To find the strain along [100] under uniaxial stress for which the minimum direct gap of NaMgF3 (Pnma) equals 6.966 eV within 0.010 eV, we run a series of PBE calculations in GPAW 26.7.0. The structures used here come from a prior relaxation with PBEsol. Runs are only possible at the following settings: 0, +1.5, +3 and +4.5 %.

A first calculation at 0 % yields 7.039 eV. Next came +1.5 %, which gave 6.996 eV. It was chosen because the first run, made at the outermost setting, had produced a value that was too high, leaving only the settings on one side.

A linear estimate from the last two results puts the target near +2.5 %. We therefore run at +3 %, the closest available setting, and obtain 6.935 eV. This search finds no suitable setting. The closest result is 6.996 eV, from +1.5 %, and it belongs to the neighbouring pair +1.5 % and +3 %, whose results lie on either side of the target of 6.966 eV without either being within the tolerance. A straight line between them reaches the target at roughly +2.2 %.